We wanted to find the biaxial strain in the (001) plane at which the mean nearest-neighbour distance of BaSrZr2O6 (P4/mmm) came to 2.2768 Å, within 0.0010 Å, and answered this with rigid-ion Morse calculations in LAMMPS. Calculations were limited to the settings 0, +1.2, +2.4 and +3.6 %.

At 0 %, the first calculation gave 2.2574 Å. At this stage the value was too low. It is known that stretching a crystal usually moves its atoms apart. The search therefore continued with +1.2 %, and the result was 2.2679 Å. A straight line through the last two runs reached the target at about +2.2 %. The nearest available setting was +2.4 %, which gave 2.2770 Å. With the result inside the tolerance around the target of 2.2768 Å, the search finished after three runs.